# Strain along [0001] under uniaxial stress as a handle on the uniaxial stress of Ni6Si2B (P-62m)

For Ni6Si2B (P-62m), we want the strain along [0001] under uniaxial stress that gives a uniaxial stress of 0.45 GPa within 0.10 GPa. Calculations with PET-MAD-S 1.6 in UPET settle this. We can run the calculations at -1.6, -0.8, +0.8 and +1.6 %, and at no other settings.

We start at -0.8 % and obtain -0.47 GPa. Our value is too low. It is known that more stretching needs more tensile stress. Following that, we try +0.8 % and obtain 0.49 GPa. That is within the tolerance, which ends the search after two runs. Between the runs, exactly 0.45 GPa is reached at about +0.733 %, by interpolation.